Which of 8 crystals that contain aluminium has a transverse speed of sound of 3.316 km/s, within a tolerance of 0.040 km/s? To answer this, the transverse speed of sound of individual candidates is calculated in turn with PBE+D3(BJ) in GPAW. The volume per atom of each candidate is known from earlier calculations and is listed in the following table.

| candidate | volume per atom (Å³) |
|---|---|
| AlSb (zinc blende) | 28.977 |
| Al3As2P (P3m1) | 21.947 |
| Al3SbAs2 (I-4m2) | 24.760 |
| Al3AsP2 (I-4m2) | 21.107 |
| Al2SbAs (P-4m2) | 25.799 |
| Al2AsP (R3m) | 21.519 |
| Al3AsP2 (P3m1) | 21.111 |
| AlP (zinc blende) | 20.311 |

Earlier results for crystals that contain aluminium show that those with a larger volume per atom mostly have a lower transverse speed of sound. This tendency guides the choice of candidates here.

The calculation for Al2SbAs, taken first, gives 2.905 km/s. The result is below the target, which points to a crystal with a smaller volume per atom. For Al3SbAs2, with a volume per atom of 24.760 Å³, the value obtained is 3.012 km/s. A straight line through the last two results places the target at a volume per atom of about 21.808 Å³. Of the remaining candidates, Al3As2P comes nearest, with 21.947 Å³, and it gives 3.585 km/s. The search ends here without success. On the basis of the results so far and the rule that directed the search, the wanted crystal would have a volume per atom between 21.947 Å³ and 24.760 Å³. Among the candidates not yet tried, none lies in this interval. The closest value reached was Al3As2P's, 3.585 km/s.